Selecting among crystals that contain aluminium by Debye temperature

This section identifies which of 10 crystals that contain aluminium reaches a Debye temperature of 527.87 K to within 10.00 K. Each candidate is calculated in turn with PBE in VASP.

Values of mean nearest-neighbour distance for all candidates, known from earlier calculations, are collected in the table below.

| candidate | structure | mean nearest-neighbour distance (Å) |
|---|---|---|
| ScAlGaN3 | I4mm | 2.043 |
| TiAl2 | fluorite | 2.688 |
| Al2RhRu | Heusler | 2.596 |
| ScAlIn2N4 | P-42m | 2.018 |
| Al2SeS | Pmn2_1 | 2.384 |
| TiAl2Ag | P4/mmm | 2.813 |
| HfAl2PbO6 | P4/mmm | 1.998 |
| Ba2TaAlO6 | P4/mmm | 2.153 |
| AlInAs2 | R3m | 2.528 |
| Al2GaInN4 | P-4m2 | 1.956 |

Among crystals that contain aluminium, a larger mean nearest-neighbour distance mostly goes with a lower Debye temperature, according to earlier results. The search uses this trend. ScAlGaN3 is calculated first and gives a Debye temperature of 811.74 K. This is above the target, so a crystal with a larger mean nearest-neighbour distance is next: AlInAs2, with 2.528 Å. It gives 291.43 K. A straight line through the last two results puts the target at a mean nearest-neighbour distance of about 2.308 Å. Of the remaining candidates, Al2SeS comes nearest (2.384 Å), and it gives 290.17 K. Against the rule of thumb, Al2SeS leads away from the target, indicating that the mean nearest-neighbour distance alone does not decide the result. We continue the search. To raise the result, we select Ba2TaAlO6, with a smaller mean nearest-neighbour distance of 2.153 Å. Its value is 527.14 K. This crystal meets the target, and no further candidates are examined.